Calculations with PBEsol in VASP 6.6.1 are used to find out at which biaxial strain in the (001) plane the mean nearest-neighbour distance of Zr2Hf3CN4 (Immm) equals 2.275 Å, within 0.001 Å. Only the following settings are available for runs: 0, +1.2, +2.4 and +3.6 %.

Starting at +1.2 %, we find 2.269 Å. Because stretching a crystal usually moves its atoms apart, a result that is too low points toward +3.6 %. Running at +3.6 %, we obtain 2.283 Å. A straight line through the last two runs reaches the target at about +2.2 %. The nearest available setting is +2.4 %, which gives 2.275 Å. This is within the tolerance, so +2.4 % is our answer, with a value of 2.275 Å after three runs.